Calculations with PBEsol in VASP 6.6.1 serve to find the strain along [001] under uniaxial stress at which the density of Pt3IrSi4 (Pm) equals 12.633 g/cm³ within 0.009 g/cm³. Calculations are available only at -3, -2, -1 and 0 %.

The initial run at −2 % yields 12.693 g/cm³.

Since stretching a crystal usually lowers its density and the present value is too high, 0 % is the natural next setting. It yields 12.606 g/cm³.

Drawn through the last two runs, a straight line meets the target at about −0.6 %. The next run is at −1 %, the nearest setting, and gives 12.650 g/cm³.

Neither −1 % nor 0 %, adjacent among the available settings, gives a result within the tolerance, although the target of 12.633 g/cm³ lies between them. The better of the two is −1 %, with 12.650 g/cm³. A straight line through both results meets the target at roughly −0.6 %.